How the pressure is chosen to give InGeSbTe4 (I-4m2) a wanted volume per atom

Here it is shown how the pressure can be found at which the volume per atom of InGeSbTe4 (I-4m2) equals 28.98 Å³ to within 0.20 Å³. Each run is a calculation with MACE-MPA-0 in MACE. Calculations can be run only at the following settings: 0, 2, 4, 6 and 8 GPa.

The first run is made at 0 GPa, and a value of 31.49 Å³ is obtained.

The result obtained so far is too high. This can be corrected by using the fact that pressure lowers the volume per atom. On that basis 2 GPa is chosen, giving 30.05 Å³.

A linear estimate from the last two runs puts the target at about 3.5 GPa. Since the nearest setting that can be used is 4 GPa, the next run is made there. It gives 28.95 Å³.

The difference from the target, 28.98 Å³, is now within the tolerance, so the search can be ended.